# Finding the biaxial strain in the (100) plane that gives GaInSbAs (Pmm2) a chosen mean nearest-neighbour distance

The question was at which biaxial strain in the (100) plane the mean nearest-neighbour distance of GaInSbAs (Pmm2) reached 2.599 Å, within 0.002 Å. We answered it with PBEsol calculations in VASP. The answer had to come from runs at -1.6, -0.8, 0, +0.8 and +1.6 %. Those were the only settings allowed.

The search began at 0 %, which gave 2.582 Å.
Stretching a crystal usually moves its atoms apart. The value so far was too low, so this fixed the side to search. We ran +1.6 % and obtained 2.600 Å.
This lay within the tolerance of the target, so we stopped.